To find which of 13 crystals of space group P3m1 that contain tin has a density of states near the Fermi level of 0.475 states/eV per atom within 0.020 states/eV per atom, calculations with r2SCAN in VASP 6.6.1 were carried out candidate by candidate. The following table gives the known mean atomic mass of every candidate.

```
candidate,mean atomic mass (u)
InAuSn,143.5
Si4GeSn3,67.6
GeSn,95.7
CdSnSb2,118.7
AgAu2Sn2,147.8
InAu2SnSb,149.8
InCuSn,99.0
SnGeSiC,57.9
Ge5Sn,80.3
Ga5GeSn2,82.3
InAgSn,113.8
CuAuPdSn2,120.9
SiGe5Sn2,78.6
```

Earlier results for crystals of space group P3m1 that contain tin show that those with a higher mean atomic mass mostly have a higher density of states near the Fermi level. This relation was used to guide the choice of candidates.

The first candidate is Ga5GeSn2, whose density of states near the Fermi level was calculated as 0.397 states/eV per atom.

Too low a result led to the choice of a crystal with a higher mean atomic mass, namely GeSn (95.7 u), which yielded 0.468 states/eV per atom.

The search was accordingly concluded, this crystal being the one that was looked for.